## Finding the strain along [0001] under uniaxial stress that gives Hf3TaTeSe7 (P3m1) a target uniaxial stress

This workflow looks for the strain along [0001] under uniaxial stress that brings the uniaxial stress of Hf3TaTeSe7 (P3m1) to 0.6 GPa, with a tolerance of 0.1 GPa. The calculations use rVV10 in the unnamed plane-wave code. No run can be made at settings other than -3, -1.5, +1.5 and +3 %.

The starting point is +3 %, and the result there is 1.0 GPa. The next setting follows from the fact that more stretching needs more tensile stress. Since the value so far is too high, the run is made at -1.5 %, and the result is -0.7 GPa. The last two results define a straight line that reaches the target at about +1.9 %. Since the closest setting available is +1.5 %, the next run uses it and gives 0.6 GPa. This value matches 0.6 GPa within the tolerance, which ends the search.

All of the runs from the steps above are collected here in the order they were carried out.

```
strain (%)  uniaxial stress (GPa)
3                             1.0
-1.5                         -0.7
1.5                           0.6
```